Working out the strain along [001] under uniaxial stress needed for a given transverse strain in CuAg (P2_1/m)

The question was at which strain along [001] under uniaxial stress the transverse strain of CuAg (P2_1/m) would reach 0.508 %, within 0.050 %, and we answered it with MACE-MPA-0 calculations in MACE. Only the settings -1.5, -0.75, +0.75 and +1.5 % are admissible for the calculations.

The first run, at +1.5 %, gave -0.520 %. Since a crystal that is stretched in one direction usually shrinks across it, and our value was too low, we went to -0.75 % next. It came out at 0.266 %. We drew a straight line through the last two points, which hit the target near -1.44 %. We ran at -1.5 %, the closest setting we had, and got 0.531 %. This was close enough to 0.508 %, so no further runs were needed.